Which pressure gives Na2Au2TeSe (P4mm) a maximum zone-centre phonon frequency without LO shift of 175.33 cm⁻¹, within 0.80 cm⁻¹? Calculations with PBEsol in GPAW settle this. The workflow accepts only 0, 0.5, 1 and 1.5 GPa as settings, so the answer has to come from this list.

The first run, at 1.5 GPa, gives 185.95 cm⁻¹. Our first run sits at an extreme setting, and its value comes out too high. Only settings on one side remain, so we try 1 GPa next, which gives 180.88 cm⁻¹. A straight line through the last two points meets the target at roughly 0.45 GPa. At 0.5 GPa, the nearest setting, we get 175.46 cm⁻¹. That is close enough to the target of 175.33 cm⁻¹, and the search ends.